**A prescribed density for Li2AgAuSn2 (P-6m2) and the biaxial strain in the (0001) plane required to reach it**

The aim is to find the biaxial strain in the (0001) plane that brings the density of Li2AgAuSn2 (P-6m2) to 8.153 g/cm³, within 0.020 g/cm³. This is done by a sequence of calculations with PET-OMAD-S in UPET 0.3.1. The settings open to calculation are restricted to -2, -1, 0, +1 and +2 %.

At -1 %, the first run yields 8.230 g/cm³. The value obtained so far is too high. Since stretching a crystal usually lowers its density, the next run is made at +1 %, which gives 7.988 g/cm³.

If the last two runs are joined by a straight line, the target is reached at about -0.4 %. The nearest setting that can be used is 0 %, where the value is 8.109 g/cm³. No setting meets the tolerance. The settings -1 % and 0 % are neighbours, and their results enclose the target of 8.153 g/cm³ without either coming close enough. Of the two, 0 % comes closest, giving 8.109 g/cm³. Interpolating linearly between them, the target would be reached at about -0.4 %.